The task here is to find, among 15 crystals of space group P6_3/mmc that contain tungsten, a crystal whose formation energy is −0.1264 eV/atom within 0.0200 eV/atom. Each candidate is calculated in turn with PBEsol in VASP.

As a starting point, earlier calculations supply the volume per atom of each candidate, summarised below.

```
candidate  volume per atom (Å³)
CrWN2                     9.085
Co3W                     11.134
Rh3W                     13.867
InWN2                    12.243
WN                       10.019
Mn2W                     12.009
ZrW3C2                   13.309
RuWN2                     9.880
Ir3W                     14.331
ZnWN2                     9.785
NbW2C3                   12.219
WMo2N3                    9.856
WN2                       9.443
Zr2WC                    16.004
WMo2N                    12.986
```

For crystals of space group P6_3/mmc that contain tungsten, earlier results indicate that the formation energy is mostly higher where the volume per atom is larger. The choice of candidates follows this trend. For ZnWN2, the first candidate, the calculation yields −0.4267 eV/atom. The result lies below the target, and we therefore turn to a crystal with a larger volume per atom: WMo2N, whose volume per atom is 12.986 Å³. It gives −0.0807 eV/atom. From a straight line through the two latest results, the target should be near a volume per atom of 12.563 Å³. The nearest candidate left is InWN2, at 12.243 Å³, with a result of −0.1412 eV/atom. The search ends with InWN2, whose value of −0.1412 eV/atom meets the target after three runs.